# Which of the crystals that contain selenium has the wanted density

Which of 14 crystals that contain selenium has a density of 5.755 g/cm³, within 0.080 g/cm³? The density is calculated with rVV10 in the unnamed plane-wave code, one candidate at a time. The following table lists the known mean atomic mass of each candidate:

| candidate | mean atomic mass (u) |
|---|---|
| Pb2TeSe (Pmc2_1) | 155.24 |
| NiSe2 (P6_3/mmc) | 72.21 |
| MoSeS (P-3m1) | 68.99 |
| Cd4Se3S (P4/mmm) | 89.83 |
| ZrTaSn2Se8 (P2/m) | 95.11 |
| ReMoSeS3 (Pm) | 76.22 |
| ScGe2SbSe5 (P3m1) | 78.54 |
| CdSiTe2Se (R3m) | 94.93 |
| CrSe2 (P-3m1) | 69.98 |
| ZrTiSe3S3 (Pm) | 59.02 |
| PtGeSe2S2 (P2/m) | 81.63 |
| NiGeSe2 (P4mm) | 72.32 |
| Ga4Te3Se (Pm) | 92.58 |
| PtSnSe4 (P-3m1) | 104.95 |

Among crystals that contain selenium, a higher mean atomic mass usually goes with a higher density. The search uses this as a guide.

We start with PtSnSe4. The calculation gives 7.190 g/cm³. The result is too high. The next pick is MoSeS, with a lower mean atomic mass of 68.99 u. It returns 5.761 g/cm³. It lies within the tolerance, so this is the crystal that was sought. The search took two runs.